Using SevenNet-0 in SevenNet, calculate the mean nearest-neighbour distance of 9 crystals of space group R3m one by one until one comes to 1.94 Å within 0.01 Å. The table gives the mean atomic mass of every candidate, already known before the search.

```
candidate   mean atomic mass (u)
Ti4CrFe2Ir                 68.42
Al3Ga2Sb5                  82.92
Ga2SbN                     68.80
TaNbSiC                    78.49
Ga4AsP3                    55.84
Cu3AgPt                    98.72
Al2Ga3Sb5                  87.19
Al2Ga3P5                   41.80
ZnAlGaO4                   32.30
```

In earlier results for crystals of space group R3m, a larger mean nearest-neighbour distance was mostly found together with a higher mean atomic mass. This steers the choice. First candidate: Ga2SbN, mean nearest-neighbour distance 2.35 Å. That is above the target. Moved to a lower mean atomic mass with ZnAlGaO4, at 32.30 u. Result: 1.94 Å. This is the crystal sought (target 1.94 Å). Search stopped after two runs.